Using SevenNet and SevenNet-l3i5, we look for the biaxial strain in the (0001) plane at which the calculated density of MgPb2SeS2 (P-3m1) equals 6.281 g/cm³, allowing a deviation of 0.010 g/cm³. The calculations in this exercise can only be run at the following settings: 0, +1, +2 and +3 %.

We begin with a run at 0 %, which gives 6.479 g/cm³.

Our current result is too high, and we know that stretching a crystal usually lowers its density. This tells us which side of the range to search, and the next run, with +1 %, gives 6.410 g/cm³.

If we draw a straight line through the two most recent results, it meets the target near +2.9 %. We therefore run at +3 %, the closest setting we can use, and get 6.284 g/cm³.

This lies within the tolerance of the target, so the search ends here.